The aim is to find the strain along [001] under uniaxial stress that brings the volume per atom of CdTe (rock salt) to 28.150 Å³, to within 0.020 Å³. Each run is a calculation with r2SCAN in VASP 6.6.1. Calculations are available only at -0.8, 0, +0.8 and +1.6 %.

The calculation at −0.8 %, the first in the series, gives 28.047 Å³.

The value found up to this point is too low. Stretching a crystal usually gives it more volume, so the search moves to 0 %, where the result is 28.154 Å³.

That is close enough to the target of 28.150 Å³, and the search stops here.